## Finding the biaxial strain in the (001) plane that gives PbTiO3 (P4mm) a chosen mean nearest-neighbour distance

For PbTiO3 (P4mm), the mean nearest-neighbour distance should reach 2.016 Å, within 0.001 Å. The biaxial strain in the (001) plane needed is found with PBEsol in VASP. Calculations are available only at 0, +0.8, +1.6 and +2.4 %.

Starting at 0 %, the value is 1.999 Å.

So far the result is too low, and stretching a crystal usually moves its atoms apart. The search therefore continues with +1.6 %, giving 2.016 Å. That lies close enough to the target of 2.016 Å, and the search stops here.